### Searching antimony-doped crystals that contain silicon for a target substitution energy

Task: among 9 antimony-doped crystals that contain silicon, find one whose substitution energy is 1.254 eV, within 0.030 eV. Candidates are computed one after another. We use PBEsol in GPAW. Each candidate's change in volume per atom was calculated before. The values are listed here.

```
candidate  crystal structure                                                             defect  change in volume (%)
MoSiC2                 P-4m2                                         Sb-doped, cell of 32 atoms                  1.03
Si2Ge3                   R3m                                         Sb-doped, cell of 30 atoms                  1.89
Si5Sn                  I-4m2                                         Sb-doped, cell of 30 atoms                 -0.35
Si4Ge3C                 Amm2                                         Sb-doped, cell of 32 atoms                  1.56
ZnSiH2O4                  Pm                                         Sb-doped, cell of 32 atoms                  7.71
Si8Ge3Sn                P3m1                                         Sb-doped, cell of 36 atoms                  1.85
Si2GeSn                P-4m2  Sb-doped, +2% biaxial strain in the (001) plane, cell of 32 atoms                 -0.26
Si2Ge5Sn                P3m1                                         Sb-doped, cell of 32 atoms                  0.26
YFe2Si2               I4/mmm                                         Sb-doped, cell of 25 atoms                  2.66
```

Among antimony-doped crystals that contain silicon, a larger change in volume per atom mostly goes with a higher substitution energy. Earlier results show this. We use it to pick the next candidate.

The search begins with Sb-doped Si8Ge3Sn. It gives 0.779 eV.

The result lies below the target. So we move to a larger change in volume per atom. Sb-doped YFe2Si2, with 2.66 %, gives 1.239 eV.

This crystal fits. The search is complete after two runs.